Calculations with PBE, run in CP2K 2026.2, are used to find the biaxial strain in the (110) plane that brings the density of KInTe2 (I4/mcm) to 4.71 g/cm³, allowing 0.02 g/cm³ either way. Only certain settings are open to the calculations here, namely 0, +1.5, +3 and +4.5 %.

At +4.5 %, the starting point, the result is 4.40 g/cm³. So far the value is too low. Since stretching a crystal usually lowers its density, the next setting to try is +3 %, which gives 4.50 g/cm³. A linear estimate from the last two runs points to roughly -0.2 %, so the next run is at 0 %, the nearest available, giving 4.71 g/cm³. This falls within the tolerance of the target, and the search ends after three runs.